Screening crystals that contain titanium by density

Which of 10 crystals that contain titanium has a density of 3.3 g/cm³, within 0.1 g/cm³? We calculate the density for one candidate at a time, with PBE in VASP.

Here are the candidates with their known mean atomic mass:

| candidate | mean atomic mass (u) |
|---|---|
| TiH5 (P1) | 9 |
| Ti4C3 (Pm-3m) | 33 |
| Ti2C (rutile) | 36 |
| Ti2Te2S (R-3m) | 77 |
| MgTiF4 (P4/mmm) | 25 |
| YTiGeAs3 (Cmmm) | 72 |
| Ti4Ta (Fmmm) | 74 |
| Ti2Cl (P4/mmm) | 44 |
| SrTi2O4 (Cmcm) | 35 |
| TiSiTe3 (cubic perovskite) | 92 |

Earlier results for crystals that contain titanium show that those with a higher mean atomic mass mostly have a higher density. We use this to guide the choice.

Starting with SrTi2O4, we get a density of 5.0 g/cm³. Too high. We pick a crystal with a lower mean atomic mass, TiH5 (9 u), and get 1.8 g/cm³. A straight line through the last two results puts the target at a mean atomic mass of about 21 u. Of the crystals left, MgTiF4 (25 u) comes nearest, and it gives 3.8 g/cm³. The search ends here without a match. From the results so far and the search rule, the crystal we want should have a mean atomic mass between 9 u and 25 u, but none of the untried candidates falls in that range. The closest result was that of MgTiF4, at 3.8 g/cm³.